Which of 9 crystals of space group C2/m has a formation energy of -1.7799 eV/atom, within 0.0700 eV/atom? The formation energy is calculated with PBEsol in the unnamed plane-wave code, one candidate at a time.

From earlier calculations, the candidates have the following mean nearest-neighbour distances.

```
candidate  mean nearest-neighbour distance (Å)
VMoSi4                                    2.56
ZrSi4GeN8                                 1.85
GeSnO4                                    1.79
Fe5Ni2                                    2.43
Co4Ru                                     2.44
V2CdO6                                    1.76
NaLiCO3                                   1.58
HfVSn2S8                                  2.45
MnCoSb6                                   2.52
```

Guide: for crystals of space group C2/m, earlier results show a higher formation energy mostly where the mean nearest-neighbour distance is larger. First: Fe5Ni2, giving 0.0663 eV/atom. Too high, hence NaLiCO3, with mean nearest-neighbour distance 1.58 Å, which is smaller. It gives -1.7687 eV/atom. This is the crystal sought. The search took two runs.